To identify the strain along [010] under uniaxial stress giving a volume per atom of 13.906 Å³ (tolerance 0.010 Å³) for BaSrHfSnO6 (Pmmm), we performed PET-OMAD-S calculations in UPET at several settings. Runs are available at -1.6, -0.8, 0, +0.8 and +1.6 % and at no other settings.

Starting at 0 %, we obtain 13.854 Å³.

The current value is too low. As stretching a crystal usually gives it more volume, the appropriate next setting is +0.8 %, and this yields 13.908 Å³.

This lies within the tolerance, and the search ends here.